We seek, among 8 crystals with the antifluorite structure, one whose longitudinal speed of sound is 3.74 km/s within 0.10 km/s, calculating the longitudinal speed of sound of one candidate at a time with LDA in SIESTA. Earlier calculations give the following values of mean nearest-neighbour distance for the candidates.

```
candidate  mean nearest-neighbour distance (Å)
Mg2Sn                                    2.897
Mg2Pd                                    2.680
Al2Co                                    2.407
Mg2Pb                                    2.939
Ru2P                                     2.368
Ga2Pd                                    2.536
Al2Pt                                    2.544
Ga2Au                                    2.618
```

Trend for crystals with the antifluorite structure from earlier results: larger mean nearest-neighbour distance, mostly lower longitudinal speed of sound. The candidates are chosen accordingly.

Starting with Al2Pt, the longitudinal speed of sound comes out as 4.81 km/s. Since the last result is too high, the next candidate has a larger mean nearest-neighbour distance: Mg2Pd, at 2.680 Å, giving 4.63 km/s. Too high, so a crystal with a larger mean nearest-neighbour distance is next: Mg2Sn, with mean nearest-neighbour distance 2.897 Å. It gives 4.89 km/s. Against the rule of thumb, Mg2Sn moved the result away from the target. Mean nearest-neighbour distance alone does not decide, and the search goes on. Since the last result is too high, the next candidate has a larger mean nearest-neighbour distance: Mg2Pb, at 2.939 Å, giving 3.77 km/s. This crystal is the one sought, and the search ends.